Goal: a band gap of 0.30 eV (within 0.04 eV) for PbS (zinc blende), to be reached by adjusting the pressure. All runs used PBE in the unnamed plane-wave code. Only the settings -2, -1, 0, 0.3, 0.7, 1.5, 3, 5, 7.5 and 10 GPa were available for runs.

The series began at 0 GPa, with a result of 0.84 eV. Too high. With only one point the direction was not known, so a second run followed at 1.5 GPa, giving 0.75 eV. Fitting a straight line to the last two runs gave about 9.00 GPa. The closest setting on hand, 10 GPa, was run next and gave 0.27 eV. That met the target within the tolerance. The search was closed after three runs.